A search was made for the strain along [100] under uniaxial stress at which the mean nearest-neighbour distance of BaSrTi2O6 (Pmm2) equals 2.0848 Å to within 0.0007 Å, using PBEsol as implemented in Quantum ESPRESSO. Calculations are available only at 0, +0.75, +1.5 and +2.25 %, so the search is confined to these settings.

At 0 %, the initial run yields 2.0747 Å. Because stretching a crystal usually moves its atoms apart, a result that is too low points to the side of the range where +1.5 % lies, and the run at that setting gave 2.0827 Å. Continuing in the same direction, the calculation at +2.25 % gives 2.0864 Å. No available setting meets the target of 2.0848 Å within the tolerance. It falls between the results of the adjacent settings +1.5 % and +2.25 %, of which +2.25 % comes closest with 2.0864 Å. Linear interpolation between them places the target at roughly +1.93 %.

The following table gathers all of the runs described above, arranged in the order in which they were made.

\begin{tabular}{lr}
\hline
strain (\%) & mean nearest-neighbour distance (Å) \\
\hline
0 & 2.0747 \\
1.5 & 2.0827 \\
2.25 & 2.0864 \\
\hline
\end{tabular}